What biaxial strain in the (0001) plane brings Al2O3 (R-3c) to the wanted mean nearest-neighbour distance

At which biaxial strain in the (0001) plane does the mean nearest-neighbour distance of Al2O3 (R-3c) reach 1.8632 Å, within 0.0020 Å? Calculations with PET-OMAD-S in UPET answer this. We are restricted to runs at -2, -1, 0, +1 and +2 %.

Starting at +1 %, we obtain 1.8735 Å.

It is known that stretching a crystal usually moves its atoms apart. Since the value so far is too high, this points the search toward 0 %, and that setting gives 1.8625 Å. Since this value lies within the tolerance, no further run is needed.